The lattice parameter a of YOs2ReSi2 (Cmmm) is to be brought to 5.5561 Å, within 0.0030 Å, by choice of the pressure. Runs at several settings are calculated with PBE in GPAW 26.7.0. Runs can be performed at the following settings only: 0, 1.5, 3, 4.5 and 6 GPa.

First, 0 GPa is tried. This gives 5.5721 Å. Because pressure usually shortens the lattice parameters, a value that is too high indicates on which side the next setting should lie. The setting 3 GPa was taken and yielded 5.5426 Å.

Linear estimation from the last two runs points to about 1.6 GPa, so 1.5 GPa is used as the nearest setting. This yields 5.5571 Å. With this, the target of 5.5561 Å is met within the tolerance, and the search is ended.